**Screening crystals that contain germanium by formation energy**

Calculations with revTPSS in VASP 6.6.1 are run on 12 crystals that contain germanium, one after the other, until one has a formation energy of -0.56 eV/atom within 0.04 eV/atom.

The following table gives the volume per atom of every candidate. The values come from earlier calculations.

```
candidate       structure  volume per atom (Å³)
Ge2SeS             P4/mmm                20.545
SiGe          zinc blende                21.538
CaGe2              I4/mmm                21.551
Ti2TaSi4Ge2          C222                14.326
Co4Si3Ge               R3                10.859
SrCuPdGe2           I-4m2                18.491
Cd2Ge        antifluorite                22.132
Si3GeO8              C2/m                 8.338
TiSi3Ge4            P-43m                22.573
GeSn3C4             P-43m                15.149
Ge5Sn3              P-43m                27.479
VW3Si4Ge4            Imm2                13.886
```

Among crystals that contain germanium, earlier results link a larger volume per atom to a higher formation energy in most cases. We use this to choose.

We start with SiGe, which gives 0.03 eV/atom. The value is above the target, so we pick a smaller volume per atom. SrCuPdGe2 has 18.491 Å³ and gives -0.55 eV/atom. This crystal is the one that was looked for.